**Search over strain along [010] under uniaxial stress for a target volume per atom in MgSiO3 (Cmcm)**

Calculations with WC in SIESTA serve to locate the strain along [010] under uniaxial stress at which MgSiO3 (Cmcm) reaches a volume per atom of 8.319 Å³, within 0.009 Å³. Runs are possible at -1, 0, +1 and +2 % only, so the answer has to be one of these settings.

With the setting at -1 %, the first result is 8.198 Å³. It is known that stretching a crystal usually gives it more volume. With the current value too low, this points to 0 %, and the result there is 8.257 Å³. From a linear estimate through the last two runs, the target lies near +1.1 %, so the next run is at +1 %, the closest setting available. It gives 8.319 Å³. With this value inside the tolerance, the search stops after three runs.